Among 12 films that contain molybdenum, one with a density of states near the Fermi level of 0.19 states/eV per atom, within 0.03 states/eV per atom, was sought by calculating candidates in sequence with the unnamed plane-wave code and PBEsol.

I list below the mean nearest-neighbour distance of the candidates, as known from earlier calculations.

| candidate | crystal structure | film | mean nearest-neighbour distance (Å) |
|---|---|---|---|
| Al3Ru4Mo(100) | I4/mmm | 10.6 Å | 2.5479 |
| TaWMoP3(11-20) | P3m1 | 9.7 Å | 2.4192 |
| ZrHf2MoPb2(001) | Immm | 15.1 Å | 2.9072 |
| TaMoCN(11-20) | P-6m2 | 7.2 Å | 2.0549 |
| MoB4(110) | Immm | 15.2 Å | 1.8386 |
| Ti3MoSi2C6(100) | C2 | 14.5 Å | 1.9070 |
| Mo3Se2O4(111) | – | 8 Å, Se at the surface | 2.1899 |
| Mn2CrMoAs4(010) | – | 12 Å, Mo at the surface | 2.3674 |
| WMo4C5(010) | Amm2 | 14.5 Å | 2.1410 |
| TiNi2Pt2Mo(010) | Cm | 4.1 Å | 2.4567 |
| NbMoAs2(10-10) | P-3m1 | 14.4 Å | 2.5125 |
| TaWMo(100) | Fmm2 | 4.8 Å | 2.5264 |

Earlier results for films that contain molybdenum show that those with a larger mean nearest-neighbour distance mostly have a higher density of states near the Fermi level, and I used this to guide the choice.

A first calculation for ZrHf2MoPb2(001) gave 0.55 states/eV per atom. As the result was above the target, the next candidate needed a smaller mean nearest-neighbour distance. Al3Ru4Mo(100), with 2.5479 Å, gave 0.69 states/eV per atom. With Al3Ru4Mo(100), the value moved away from the target instead of toward it, so the mean nearest-neighbour distance cannot be the only factor. With the result too high, a smaller mean nearest-neighbour distance was called for, and WMo4C5(010) (2.1410 Å) came next, giving 0.36 states/eV per atom. A straight line through the last two results put the target at a mean nearest-neighbour distance of about 1.9314 Å. Of the remaining candidates, Ti3MoSi2C6(100) came nearest (1.9070 Å) and gave 0.34 states/eV per atom. The value was too high. MoB4(110) has a smaller mean nearest-neighbour distance (1.8386 Å) and gave 0.18 states/eV per atom. This crystal is the one that was sought, and the search ended after five runs.